The aim is to identify, among 12 crystals of space group Pc, a crystal with an effective electron mass within 0.02 mₑ of 0.32 mₑ. The effective electron mass is obtained with PBE in VASP for a single candidate at a time.

Earlier calculations provide the band gap for every candidate. These values are given in the following table.

\begin{tabular}{lr}
\hline
candidate & band gap (eV) \\
\hline
Mg2GeSnN4 & 1.698 \\
Zn3Cd3Te2Se2S2 & 0.642 \\
HfCd2SiN4 & 1.357 \\
MgZnSi2N4 & 3.366 \\
GaAgSeS & 0.478 \\
WSnO5 & 0.770 \\
Ga3InN4 & 0.948 \\
Sc3InO6 & 3.609 \\
Al3InO6 & 3.302 \\
Mg2SiSnN4 & 2.138 \\
YGa3N4 & 1.720 \\
ScIn3O6 & 1.729 \\
\hline
\end{tabular}

Among crystals of space group Pc, a larger band gap has generally gone together with a larger effective electron mass in earlier results, and the search makes use of this.

The first candidate is Sc3InO6, for which the effective electron mass comes out as 0.58 mₑ. Since the value is too high, ScIn3O6 is calculated next, its band gap (1.729 eV) being smaller. The result is 0.25 mₑ. According to a linear estimate, a band gap of approximately 2.128 eV should meet the target. The nearest of the remaining crystals is Mg2SiSnN4, whose band gap is 2.138 eV, and the calculation gives 0.26 mₑ. As the result falls short of the target, the next candidate should have a larger band gap. Al3InO6, with 3.302 eV, gives 0.33 mₑ. Its value lies within the tolerance, and this crystal is accordingly the one that was sought. The search required four runs.